# Matching a set Debye temperature within crystals of space group P-6m2

One candidate at a time, calculations with PBEsol in VASP 6.6.1 determine the Debye temperature until one of 10 crystals of space group P-6m2 gives 503.70 K within 20.00 K. Below, the table shows the mean atomic mass of each candidate, available beforehand.

```
candidate  mean atomic mass (u)
TiTaCo6                    72.8
NiRu3                      90.5
CrMoCN                     43.5
Sr2Au2AsP                 112.5
NbMo2CN2                   54.1
Ag2AuPd                   129.8
Fe2SbTe                    90.3
NiIr3                     158.8
BaLiSb                     88.7
In2CuAg                   100.3
```

Earlier results for crystals of space group P-6m2 show that those with a higher mean atomic mass mostly have a lower Debye temperature. This guides the choice of candidates.

A calculation for NbMo2CN2, the first candidate, gives a Debye temperature of 800.18 K.

The result exceeds the target. The search moves to a higher mean atomic mass and takes Fe2SbTe (90.3 u), which gives 364.09 K.

A straight line through the last two results reaches the target at a mean atomic mass near 78.7 u. Nearest among those left is TiTaCo6 (72.8 u), with a result of 499.56 K.

The search ends here, after three runs, with this crystal as the answer.